I was looking for one among 11 crystals that contain germanium with a band gap of 1.0 eV, to within 0.2 eV. Each candidate was calculated in turn in VASP 6.6.1 using HSEsol. The geometries came from an earlier relaxation with r2SCAN. I already had the mean atomic mass for all candidates:

```json
[
  {"candidate": "ScGeBiTe2S2", "structure": "Imm2", "mean atomic mass (u)": 92.3},
  {"candidate": "KGe2BiO6", "structure": "I-42m", "mean atomic mass (u)": 48.9},
  {"candidate": "SiGe5", "structure": "P3m1", "mean atomic mass (u)": 65.2},
  {"candidate": "Mg4SiGeO8", "structure": "P3m1", "mean atomic mass (u)": 23.3},
  {"candidate": "Ge5Sn", "structure": "P3m1", "mean atomic mass (u)": 80.3},
  {"candidate": "GeO2", "structure": "P3_221", "mean atomic mass (u)": 34.9},
  {"candidate": "SiGeSn2O8", "structure": "C2/m", "mean atomic mass (u)": 38.8},
  {"candidate": "HfGeO4", "structure": "P6_3mc", "mean atomic mass (u)": 52.5},
  {"candidate": "SiGe3", "structure": "P-4m2", "mean atomic mass (u)": 61.5},
  {"candidate": "Zr2SiGeO8", "structure": "C2/m", "mean atomic mass (u)": 34.3},
  {"candidate": "GeSn", "structure": "P-3m1", "mean atomic mass (u)": 95.7}
]
```

In earlier results for crystals that contain germanium, the band gap was mostly smaller when the mean atomic mass was higher, which I used to pick the next candidate.

First I calculated Ge5Sn. Its band gap was 0.0 eV. That was too low, so I took a crystal with a lower mean atomic mass next: SiGe5, with a mean atomic mass of 65.2 u. It gave 0.9 eV. Since that was close enough to 1.0 eV, this crystal was the one sought.